## Solving for the biaxial strain in the (001) plane at which TaSi2C3 (Imm2) reaches a target volume per atom

We seek the biaxial strain in the (001) plane at which TaSi2C3 (Imm2) has a volume per atom of 11.82 Å³, within 0.03 Å³. The calculations use rev-vdW-DF2 in VASP. The search is limited to the settings 0, +1, +2 and +3 %.

We start at 0 %. The result is 11.57 Å³. The value so far is too low. We know that stretching a crystal usually gives it more volume. The next setting is therefore +2 %. It gives 11.89 Å³. The runs at 0 % and +2 % lie on either side of the target. A run at +1 %, between them, follows. It returns 11.73 Å³. The search ends without a match. Neighbouring settings +1 % and +2 % bracket the target 11.82 Å³. Both results lie outside the tolerance. Setting +2 % comes closest, with 11.89 Å³. Interpolating between the two gives about +1.6 %.